Which share of P replaced by As brings the formation energy of GaInP2 (Pmc2_1) to -0.287 eV/atom, within 0.003 eV/atom? Calculations with PBE+D3 in CP2K can answer this. No settings other than 0, 25, 50, 75 and 100 % can be used for the runs.

At 75 %, the calculation gives -0.300 eV/atom. The value is below the target. Since one point does not indicate the direction, I tried 50 % next, which gave -0.318 eV/atom. A straight line through the last two runs reaches the target at about 93 %. The nearest available setting is 100 %, which gave -0.289 eV/atom. With the result inside the tolerance, the search stops at this point.